# Search of crystals that contain arsenic for a wanted effective hole mass

It was to be found which of 9 crystals that contain arsenic reaches an effective hole mass of 0.58 mₑ, within 0.05 mₑ. For this, the candidates were calculated one at a time with LDA, using SIESTA. Listed below is the band gap of each candidate, taken from earlier calculations.

```
candidate              band gap (eV)
Al3GaSb3As (Cm)                  0.5
Mg4AsBr3Cl2 (P-62m)              2.2
AlGaSbAs (I2_12_12_1)            0.7
Al5Ga2Sb2As5 (R3m)               0.3
Al3In3As5P (P3m1)                0.7
AlGa2SbAs2 (I-4m2)               0.3
Al2CuAsTe2 (I-4m2)               0.9
AlInAsP (Pm)                     1.0
HfTiAs2Br2 (Pm)                  0.9
```

Earlier results for crystals that contain arsenic show that those with a larger band gap mostly have a larger effective hole mass, and this was used to guide the choice of candidates.

A value of 0.13 mₑ was obtained for AlGaSbAs, the first candidate. Too low, so the search moved to a larger band gap, choosing AlInAsP at 1.0 eV. It gave 0.17 mₑ. To bring the result up, Mg4AsBr3Cl2 was taken next, as its band gap of 2.2 eV is larger. It gave 2.80 mₑ. No crystal meeting the criteria was identified in three runs. A band gap in the range 1.0 eV to 2.2 eV is indicated by the results and by the rule used for the search, but no candidate that has not yet been tried lies in that range. The best result, 0.17 mₑ, was obtained for AlInAsP.